Calculations with PET-OMAD-S (UPET 0.3.1) were used to establish which strain along [100] under uniaxial stress brings the mean nearest-neighbour distance of TaP (I4_1md) to 2.497 Å, with a tolerance of 0.001 Å. Runs are restricted to -4.5, -3, -1.5 and 0 %.

The search begins at 0 %, where the result is 2.510 Å. Given that stretching a crystal usually moves its atoms apart, and that the value so far is too high, the next setting is -1.5 %. It gives 2.508 Å. Still short of the target, the search continues further on at -3 %, where the result is 2.502 Å. A straight line through the last two runs reaches the target at about -4.2 %. The nearest available setting is -4.5 %, which gives 2.497 Å. The result meets the target of 2.497 Å within the tolerance, which ends the search.